Finding a suitable band gap among crystals of three elements

We have 11 crystals of three elements and want one with a band gap of 2.793 eV, within 0.200 eV. The band gap is calculated for one candidate at a time, with r2SCAN using the unnamed plane-wave code. These calculations start from structures that had been relaxed with PBEsol, not with the method used for the values themselves.

We start from the mean atomic mass, which is known for all candidates. It is listed here:

| candidate | structure | mean atomic mass (u) |
|---|---|---|
| Zr3TiO8 | P2/m | 37.46 |
| Zr3TiO8 | I-42m | 37.46 |
| MgZnS2 | P-4m2 | 38.45 |
| HfWO5 | Amm2 | 63.19 |
| CoCuAg | P3m1 | 76.78 |
| TaSiC2 | P-4m2 | 58.26 |
| ZrHf3Si8 | Cm | 70.95 |
| CaTiGa4 | P6/mmm | 61.14 |
| CsErSe4 | P4/nbm | 102.68 |
| Ge3Sn3N8 | Pm | 49.01 |
| SrCa2F6 | P-3m1 | 31.31 |

Earlier results for crystals of three elements show that those with a higher mean atomic mass mostly have a smaller band gap, and this guides the choice of candidates.

Our first choice is CsErSe4, and its band gap turns out to be 0.000 eV.

As the value falls short of the target, a crystal with a lower mean atomic mass is chosen next. This is CoCuAg, at 76.78 u, and the result is 0.000 eV.

That is too low, so the next candidate should have a lower mean atomic mass: TaSiC2, at 58.26 u. It gives 0.000 eV.

Below the target: a lower mean atomic mass is needed, and Zr3TiO8 (P2/m), at 37.46 u, gives 2.759 eV.

With 2.759 eV, Zr3TiO8 (P2/m) reaches the target of 2.793 eV, after four runs in all.